An electron affinity of 4.7 eV, within 0.1 eV, is the target for a search among 10 films that contain gallium. Each candidate is calculated in turn with r2SCAN in the unnamed code. All structures had previously been relaxed using PBEsol. The table below lists the band gap of each candidate, taken from earlier calculations.

| candidate | crystal structure | film | band gap (eV) |
|---|---|---|---|
| GaIn3N4(11-20) | R3m | 8.6 Å | 0.685 |
| Ga4InAs5(11-20) | R3m | 6.1 Å | 0.488 |
| AlGaIn2As4(010) | Cm | 4.2 Å | 1.900 |
| Ga3Sb2As(110) | Cmc2_1 | 12.4 Å | 1.061 |
| GaInSbAs(11-20) | P3m1 | 10.7 Å | 1.140 |
| AlGa3In2N6(10-10) | P31m | 14.8 Å | 1.621 |
| MgGaInO4(11-20) | R3m | 8.4 Å | 2.353 |
| Ga4BN5(10-10) | – | 14 Å, B at the surface | 2.262 |
| Ga2In2BiP3(010) | Cm | 10.2 Å | 0.906 |
| AlGaAg2As2I2(100) | C2 | 9.2 Å | 0.871 |

Earlier results for films that contain gallium show that those with a larger band gap mostly have a smaller electron affinity. For films that contain gallium, this is used to guide the choice.

Calculation of the first candidate, Ga2In2BiP3(010), yields 4.0 eV.

A smaller band gap is sought because the last value is too low. The candidate Ga4InAs5(11-20) (0.488 eV) is taken and gives 4.7 eV.

This result is close enough to 4.7 eV, and the crystal is taken as the one sought. In total, two runs were made.